This search goes through 9 crystals of space group P-6m2 one at a time, calculating the elastic constant C33 with PET-OMat-S in UPET, until one reaches 336.59 GPa within 20.00 GPa. Previous calculations provide the volume per atom for every candidate, listed below.

```
candidate      volume per atom (Å³)
LaY2                           34.4
TaAl6W                         15.8
Cu6RhIr                        12.6
MgMn6Al2GaAs3                  14.4
Lu2AlAs3                       22.2
Cr2BiSb                        21.8
La2ZnP2Te                      33.6
TaV5N6                          9.0
HfNbC2                         12.4
```

Among earlier results for crystals of space group P-6m2, those with a larger volume per atom mostly have a lower elastic constant C33, which guides the choice here.

The search starts with TaAl6W, giving 219.68 GPa.

The value is too low, so the next candidate, HfNbC2, has a smaller volume per atom (12.4 Å³). It yields 556.99 GPa.

A linear estimate from the last two points suggests a volume per atom near 14.6 Å³. The closest remaining candidate is MgMn6Al2GaAs3, at 14.4 Å³, giving 222.22 GPa.

Linearly, the target should lie at a volume per atom of about 13.7 Å³. The nearest remaining crystal is Cu6RhIr (12.6 Å³), which gives 274.98 GPa.

The search ends without a match. Judging by the results so far and the rule that guided the search, the crystal sought should have a volume per atom between 12.4 Å³ and 12.6 Å³, but none of the untried candidates falls within that range. The closest result was that of Cu6RhIr, at 274.98 GPa.